Screening crystals of four elements by bulk modulus

A bulk modulus of 53 GPa, within 1 GPa, is wanted from one of 9 crystals of four elements. Calculations with rev-vdW-DF2 in VASP test the candidates one after another. Each candidate's volume per atom, taken from earlier calculations:

<table>
<tr><th>candidate</th><th>volume per atom (Å³)</th></tr>
<tr><td>TiPtSe2S2 (Cm)</td><td>20.18</td></tr>
<tr><td>GaBAsN (P-6m2)</td><td>16.24</td></tr>
<tr><td>AlSnPS (P3m1)</td><td>24.39</td></tr>
<tr><td>Ag2PbBiI (P3m1)</td><td>31.09</td></tr>
<tr><td>Ag2PbPI (P3m1)</td><td>26.56</td></tr>
<tr><td>NbWSe2S2 (P3m1)</td><td>19.96</td></tr>
<tr><td>KSn2AsBr2 (P-6m2)</td><td>30.90</td></tr>
<tr><td>GeSnTeS (R3m)</td><td>26.32</td></tr>
<tr><td>W3TeSe2S3 (Cm)</td><td>20.09</td></tr>
</table>

Earlier results on crystals of four elements show volume per atom and bulk modulus moving in opposite directions in most cases. So a larger volume per atom points to a lower bulk modulus. The first calculation, for KSn2AsBr2, gives a bulk modulus of 31 GPa. That is too low. So we take a crystal with a smaller volume per atom: W3TeSe2S3, at 20.09 Å³. It gives 53 GPa. This crystal fits. No further candidate is needed.